Goal: find the pressure at which the elastic constant C12 of Li2S (antifluorite) reaches 34 GPa, within 4 GPa. Calculations with PET-OMAD-S in UPET answer this. Calculations are available at 0, 5, 10, 15 and 20 GPa and at no other settings.

The first run, at 0 GPa, gives 17 GPa. The first run used an extreme setting and gave a value that is too low, so only settings on one side remain. Next is 5 GPa, which gives 36 GPa.

This is within the tolerance, so the search ends. Interpolated between runs, the point of exactly 34 GPa lies near 4.47 GPa.